## Determination of the strain along [100] under uniaxial stress that sets the density of LaGa2Ag3O6 (C2/m)

The aim is to find the strain along [100] under uniaxial stress at which LaGa2Ag3O6 (C2/m) has a density of 6.88 g/cm³, within 0.01 g/cm³. The density is calculated with HSE06 in the unnamed plane-wave code. The settings at which a run can be performed are -2, -1, 0, +1 and +2 %, and no intermediate values are available.

The search starts at +1 %, which gives 6.85 g/cm³. The current value is too low. Since stretching a crystal usually lowers its density, the next run moves to −1 %, which gives 6.92 g/cm³. Fitting a straight line to the last two results puts the target near +0.1 %. The run is made at 0 %, the nearest available setting, and gives 6.88 g/cm³. The value is within the tolerance. The search ends.